### The density of GaInAsP (P3m1) as a function of biaxial strain in the (0001) plane

Calculations with GFN1-xTB in tblite 0.8.0 are used to find the biaxial strain in the (0001) plane at which the density of GaInAsP (P3m1) comes to 5.03 g/cm³, to within 0.02 g/cm³. Calculations are available only at -2.4, -1.2, 0, +1.2 and +2.4 %.

Initially, a run is made at 0 %. It returns 4.94 g/cm³. Because stretching a crystal usually lowers its density, a value that is too low points to −2.4 % as the next setting. This run gives 5.11 g/cm³. A linear estimate from the last two runs places the target at about −1.3 %. The run is made at −1.2 %, the nearest available setting, and gives 5.03 g/cm³. The result meets the target of 5.03 g/cm³ within the tolerance, so the search stops after three runs.